**Screening crystals that contain sodium by band gap**

We have 16 crystals that contain sodium and want one whose band gap is 1.90 eV, give or take 0.20 eV. We calculate the band gap for one candidate after another with PBEsol+D3(BJ) in GPAW 26.7.0. The geometry comes from another method: we relax each crystal structure with PBE before computing anything else. We start with what we have, the mean atomic mass of every candidate:

| candidate | mean atomic mass (u) |
|---|---|
| RbNaAu6S4 (Cm) | 118.2 |
| NaInCuS3 (Imm2) | 49.6 |
| Na2ZnS2 (Ibam) | 35.1 |
| NaGaCuS3 (Imm2) | 42.1 |
| CsNaAu2 (P4/mmm) | 137.5 |
| Na4SeS (Amm2) | 33.8 |
| NaSb (P2_1/c) | 72.4 |
| BaNaGaIn2P4 (P-42m) | 64.8 |
| NaSb (P6_3/mmc) | 72.4 |
| Na2Ag2BrCl3 (Pmm2) | 56.0 |
| NaGaSi2O6 (C2/c) | 24.5 |
| NaSb (zinc blende) | 72.4 |
| Na4BrCl3 (I4/mmm) | 34.8 |
| Na2AlGaSi4O12 (C2) | 22.4 |
| NaHO (Cmcm) | 13.3 |
| Na2Pb2I3Cl3 (P-4m2) | 94.7 |

Here the mean atomic mass helps us. For crystals that contain sodium, earlier results show that a higher mean atomic mass mostly means a smaller band gap, so we pick candidates accordingly.

First up is Na4BrCl3. It comes out at 4.52 eV.

That is too high, so we pick a crystal with a higher mean atomic mass: NaSb (P2_1/c), at 72.4 u, which gives 0.34 eV.

A straight line through the last two results puts the target at a mean atomic mass of about 58.4 u. Of the crystals left, Na2Ag2BrCl3 comes nearest, at 56.0 u, and gives 2.00 eV.

That is the one we want, so we stop the search after three runs.